Exercise: the strain along [110] under uniaxial stress that gives SiO2 (rutile) a chosen minimum direct gap

At what strain along [110] under uniaxial stress is the minimum direct gap of SiO2 (rutile) equal to 7.73 eV, within 0.02 eV? We answer with HSE06@PBE runs in GPAW 26.7.0. Before these calculations, the crystal structures were relaxed with LDA. We may compute the crystal at -2, -1, 0, +1 and +2 % and at no other setting.

Start at 0 %: the result is 7.85 eV.
One run above the target fixes no direction, so a second is made at +1 %, giving 7.74 eV.
This matches 7.73 eV within the tolerance, which ends the search.